Which of 12 crystals that contain selenium has a minimum direct gap of 3.8 eV, within 0.1 eV, is examined here with HSE03 in the unnamed plane-wave code, the minimum direct gap being calculated for one candidate at a time. The calculations were carried out on structures that had already been relaxed with PBE. Known values of the mean atomic mass for the candidates are collected in the following table.

| candidate | structure | mean atomic mass (u) |
|---|---|---|
| CdAg2GeSe4 | I-42m | 90 |
| Cd6TeSe4S | P3m1 | 96 |
| Pb6Te2SeS3 | C2/m | 139 |
| Pb6TeSe4S | P-6m2 | 143 |
| Li2CdGeSe4 | I-42m | 64 |
| CdSe | wurtzite | 96 |
| Mg3HgSeS3 | P3m1 | 56 |
| Zn6TeSe4S | P3m1 | 72 |
| CdCu2GeSe4 | I-42m | 79 |
| Mg6TeSe4S | P3m1 | 52 |
| BaZnSeO | Pm | 74 |
| TiSe2O6 | P2_1/c | 34 |

Earlier results indicate that, within crystals that contain selenium, the minimum direct gap mostly falls as the mean atomic mass rises: those with a higher mean atomic mass have a smaller minimum direct gap. The search was directed on this basis. The search is begun with Pb6Te2SeS3, giving 0.9 eV. The result lies below the target. Accordingly, TiSe2O6, whose mean atomic mass of 34 u is lower, is calculated next and gives 3.8 eV. This crystal meets the target within the tolerance and is thus the one being looked for.